Hf2TeSe2S (P3m1): finding the biaxial strain in the (0001) plane that gives a chosen density of states near the Fermi level

At which biaxial strain in the (0001) plane does the density of states near the Fermi level of Hf2TeSe2S (P3m1) come to 0.15 states/eV per atom, within 0.01 states/eV per atom? I answered this with PBE+D3(BJ) calculations in GPAW 26.7.0. The available settings are -2.4, -1.2, 0, +1.2 and +2.4 %. No runs are possible between or beyond these values.

The first run, at 0 %, gave 0.20 states/eV per atom. The result lies above the target, but one run says nothing about the direction, so I added a run at -1.2 %. That gave 0.22 states/eV per atom. Drawing a straight line through the last two results, I expected the target near +3.0 %. The closest setting I could use was +2.4 %, which gave 0.15 states/eV per atom. Since this lies within the tolerance, no further runs were needed. The search took three runs in total.